Target pressure of As (diamond): search over volume per atom

The volume per atom at which the pressure of As (diamond) comes to -3.0 GPa, within 0.3 GPa, is sought. Calculations were performed with RPBE in the unnamed code. No settings other than 27.191, 28.373, 30.737 and 31.918 Å³ were considered in the calculations.

First, a run at 30.737 Å³ is performed, giving -1.7 GPa.

The next run used 31.918 Å³, which gave -2.9 GPa. This setting was chosen on the side indicated by physics, since a smaller volume means a higher pressure and the preceding value was too high. This value lies within the tolerance, so the search was concluded after two runs.